Which pressure brings the lattice parameter a of In3Ag3Sn2 (Pmm2) to a set value

For In3Ag3Sn2 (Pmm2), the lattice parameter a is to be brought to 4.5060 Å, within 0.0030 Å, by choosing the pressure. Calculations with r2SCAN in VASP at different settings settle the question. Here the available settings are 0, 1, 2 and 4 GPa, and results exist for no others.

The search opens with a run at 2 GPa, which gives 4.4769 Å.
As the value we have is too low, we use the fact that pressure usually shortens the lattice parameters to decide where to go next. This points to 1 GPa, for which the calculation gives 4.4925 Å.
A straight line through the last two runs reaches the target at about 0.1 GPa. The nearest available setting is 0 GPa, which gives 4.5056 Å.
Since this lies within the tolerance of the target value, we stop here, having made three runs in total.